**Selecting a crystal by Young's modulus among crystals that contain magnesium**

Task: among 13 crystals that contain magnesium, find one with a Young's modulus of 138.9 GPa (tolerance 6.0 GPa). Method: PET-OMat-S, in UPET 0.3.1, one candidate per run.

The table lists the mean nearest-neighbour distance of each candidate as obtained in earlier calculations.

```
candidate      structure  mean nearest-neighbour distance (Å)
MgAl4               R-3m                               2.8461
MgAg2SiSe4         I-42m                               2.4429
MgGeN2              P3m1                               1.8927
LiY3Mg2Pd2          R-3m                               2.8826
MgTiSb2S6             R3                               2.4922
Mg2GeSnN4             Pc                               1.9845
MgBe3SeS3            R3m                               2.1793
MgCd2AsP            P3m1                               2.7260
MgO          zinc blende                               1.9985
Mg2Cd2Te3Se           C2                               2.7159
Mg3H2Cl4          I4/mmm                               2.1469
Mg3Zn2CdTe6           Cm                               2.7377
Mg5Ag3              Amm2                               2.8547
```

Among crystals that contain magnesium, a larger mean nearest-neighbour distance has mostly gone with a lower Young's modulus in earlier results. The choice of candidate follows this trend.

The first candidate is MgCd2AsP. Its Young's modulus: 37.9 GPa.

Too low, so a crystal with a smaller mean nearest-neighbour distance is next: MgO, with mean nearest-neighbour distance 1.9985 Å. It gives 136.9 GPa.

The target is 138.9 GPa, and this crystal meets it. Total: two runs.